# Finding the pressure that gives YRh (CsCl type) the wanted volume per atom

The question is simple to state: what pressure gives YRh (CsCl type) a volume per atom of 19.82 Å³, to within 0.06 Å³? Calculations with PW91 in SIESTA provide the answer. For this question, I am limited to 0, 2, 4 and 8 GPa.

The first run, at 8 GPa, gives 18.96 Å³.

My result is too low at this point. Since pressure lowers the volume per atom, the next setting should be 2 GPa. It gives 19.83 Å³.

With this I have reached 19.82 Å³ within the tolerance, after two runs in all.

An interpolation between the runs suggests that exactly 19.82 Å³ corresponds to about 2.07 GPa.